For SnO2 (P4_2/mnm), the biaxial strain in the (001) plane is changed until the minimum direct gap is 0.796 eV, within 0.010 eV. All runs are done with PBE in Elk. Before these calculations, the structures had been relaxed with PBEsol. Only the values -1, 0, +1 and +2 % can be sampled in the calculations.

At 0 %, the first run gives 0.961 eV. The result is above the target. A single run cannot show the direction, so the next run is at +1 %. It gives 0.876 eV. A straight line through the last two runs reaches the target at about +1.9 %. The nearest available setting is +2 %, which gives 0.799 eV. This value is close enough to the target. The search is complete after three runs.

All runs described above are listed below in the order they were made.

| strain (%) | minimum direct gap (eV) |
|---|---|
| 0 | 0.961 |
| 1 | 0.876 |
| 2 | 0.799 |